To identify the strain along [110] under uniaxial stress giving a volume per atom of 20.15 Å³ (tolerance 0.01 Å³) for Bi2TeO2 (I4/mmm), we performed HSE06 calculations in VASP 6.6.1 at several settings. Runs are available at -0.5, 0, +0.5 and +1 % and at no other settings.

A calculation at +0.5 % gives a value of 20.10 Å³. Given that stretching a crystal usually gives it more volume, and that the value found so far is too low, the search continues at +1 %. The result there is 20.15 Å³. With the target of 20.15 Å³ now matched within the tolerance, the search ends after two runs.